The aim is to find the share of Se replaced by Te that brings the volume per atom of Mo4Se3S5 (Pm) to 19.200 Å³ within 0.100 Å³, using PET-MAD-S 1.6+D3(BJ) calculations performed in UPET. The available runs are restricted to the settings 0, 33.3, 66.7 and 100 %.

A first calculation at 33.3 % gives 19.468 Å³. As the value is too high and its dependence on the setting is not yet known, the next run is placed at 100 %. It gives 20.658 Å³. The last step led away from the target, so the search turns to the other side, at 0 %, which yields 18.914 Å³. The results for 0 % and 33.3 % enclose the target of 19.200 Å³, but both miss it by more than the tolerance, and no other setting lies between them. The best available result is 19.468 Å³, for 33.3 %. A linear estimate puts the target at about 17 %.